The task is to find which of 13 films that contain carbon has a work function of 3.3 eV, to within 0.1 eV. The work function is calculated for one candidate at a time with LDA in SIESTA 5.4.2.

The table below lists the mean nearest-neighbour distance of every candidate, as obtained in earlier calculations.

```
candidate        crystal structure                    film  mean nearest-neighbour distance (Å)
TaC(001)                 rock salt                   4.5 Å                               2.1270
NbC(110)               zinc blende                   5.1 Å                               2.0254
HfTaC2(110)                 P4/mmm                   6.8 Å                               2.1899
Si3C(11-20)                   P3m1                  11.8 Å                               1.9964
SiC(10-10)               NiAs type                   5.0 Å                               1.9652
Ta2VCN2(010)                  Amm2                  13.4 Å                               1.9592
Zr9Si4C2(100)                    –  11 Å, C at the surface                               2.3959
Hf4CN(100)                    Cmmm                   7.6 Å                               2.1949
Ti2C(110)                    Fd-3m                   6.4 Å                               2.0534
Ta2NbCN2(10-10)                  –   9 Å, C at the surface                               2.0419
GeSn2C(11-20)                 P3m1                   5.9 Å                               2.1816
Zr3CN2(010)                   Immm                   9.3 Å                               2.1965
NbVC(11-20)                   P3m1                   6.1 Å                               2.0015
```

In films that contain carbon, earlier calculations show the work function tending to be smaller when the mean nearest-neighbour distance is larger. Candidates are chosen with this in mind.

The first candidate is SiC(10-10), with a work function of 6.0 eV. The value exceeds the target. We therefore moved to Zr9Si4C2(100), whose mean nearest-neighbour distance is larger at 2.3959 Å, and obtained 2.8 eV. The value falls short of the target. We therefore moved to Hf4CN(100), whose mean nearest-neighbour distance is smaller at 2.1949 Å, and obtained 3.3 eV. The result lies within tolerance of the target of 3.3 eV, so the search closes with this crystal.